### Selecting from crystals with the spinel structure by shear modulus

Which of the 8 crystals with the spinel structure has a shear modulus of 97 GPa, within 2 GPa? We calculate the shear modulus of one candidate after another with PBEsol in Quantum ESPRESSO. From earlier calculations, the formation energy of each candidate is already known, and the values are listed below.

\begin{tabular}{lr}
\hline
candidate & formation energy (eV/atom) \\
\hline
MgRh2O4 & -1.315 \\
Mg2SiSe4 & -0.781 \\
MgAl2S4 & -1.238 \\
MgAl2O4 & -3.056 \\
CdAl2O4 & -2.507 \\
MgAl2Se4 & -0.950 \\
Y2MgS4 & -1.939 \\
CaCo2Se4 & -0.559 \\
\hline
\end{tabular}

Earlier results for crystals with the spinel structure show that those with a higher formation energy mostly have a lower shear modulus, and we use this to guide the choice of the next candidate. The search starts with CaCo2Se4, for which the result is 14 GPa. The value is too low. A lower formation energy should help, so we take CdAl2O4, whose formation energy is -2.507 eV/atom, and obtain 69 GPa. Since the result is below the target, we turn to a crystal with a lower formation energy, namely MgAl2O4 (-3.056 eV/atom). It gives 98 GPa. The search is thus finished after three runs, since this crystal is the one we set out to find.